Target effective electron mass among crystals of space group Cm that contain selenium

Which of 10 crystals of space group Cm that contain selenium has an effective electron mass of 0.44 mₑ, within 0.02 mₑ? Candidates are calculated one at a time with LDA in VASP. Before these calculations, each structure was relaxed with r2SCAN. From earlier calculations, the candidates have the following values of band gap:

```
candidate      band gap (eV)
Ba4Y2ScSbSe10          1.030
NaLiY2Se4              1.252
BeCd4Te3Se2            0.432
Cd6SeS5                0.738
K2Na2H4SeS3            2.564
MgZn2Te2Se             0.795
CaCu2SnSe3S            0.356
Ba4Y2ScInSe10          1.347
Zn3HgSe2S2             0.300
MgCd2HgSe4             0.386
```

Earlier results for crystals of space group Cm that contain selenium indicate that those with a larger band gap mostly have a larger effective electron mass, and the search uses this.

The first candidate is Zn3HgSe2S2, with an effective electron mass of 0.06 mₑ. To raise the result, Ba4Y2ScInSe10 is tried, with a larger band gap of 1.347 eV. It gives 0.43 mₑ. This is the crystal being looked for. The search ends after two runs.